**Among crystals that contain tantalum, a crystal with the right density of states near the Fermi level**

Calculations with PBE in SIESTA 5.4.2, one candidate at a time, are used to find which of 11 crystals that contain tantalum has a density of states near the Fermi level of 0.56 states/eV per atom, allowing 0.05 states/eV per atom.

What earlier calculations tell us about the mean nearest-neighbour distance of the candidates is summarised in this table.

```
candidate  structure  mean nearest-neighbour distance (Å)
Ta2WGe6         C222                               2.6748
TaNb2CN2       P-6m2                               2.2316
TaB2          P6/mmm                               2.0095
TiTaSiC          R3m                               2.2961
TiTa          P4/mmm                               2.7960
TaMo3           Cmmm                               2.7335
TiTaN           P3m1                               2.1330
TaCo6W         P-6m2                               2.4928
TaMo3N4        P-3m1                               2.1804
TiTa           P-3m1                               2.8917
TaW        CsCl type                               2.8091
```

Past results for crystals that contain tantalum suggest that a larger mean nearest-neighbour distance mostly comes with a higher density of states near the Fermi level. The search leans on that tendency when picking candidates.

1. The first candidate is TiTaN, and its density of states near the Fermi level comes out at 0.27 states/eV per atom.
2. That is too low, so the next candidate should have a larger mean nearest-neighbour distance: TiTaSiC, with 2.2961 Å. It gives 0.59 states/eV per atom.

This time the result is 0.59 states/eV per atom, so TiTaSiC meets the target after two runs.